Finding the pressure that gives Se2C (rutile) a target minimum direct gap

At which pressure does the minimum direct gap of Se2C (rutile) come to 1.535 eV, within 0.050 eV? To answer this, SCAN+rVV10 calculations are run in VASP 6.6.1 at several settings. Only the settings 0, 1.5, 3, 4.5 and 6 GPa can be computed.

The search starts at 0 GPa, where the result is 2.432 eV. Because the first run was made at an extreme setting and came out too high, every remaining choice lies on one side of it. The workflow therefore moves to 3 GPa, and this run returns 1.791 eV. A straight line through the last two runs reaches the target at about 4.2 GPa. The nearest available setting is 4.5 GPa, which gives 1.663 eV. From the last two runs, a linear estimate puts the target at about 6.0 GPa. The run is made at 6 GPa, the nearest available setting, and gives 1.521 eV. With this result inside the tolerance, the workflow stops, having used four runs in total.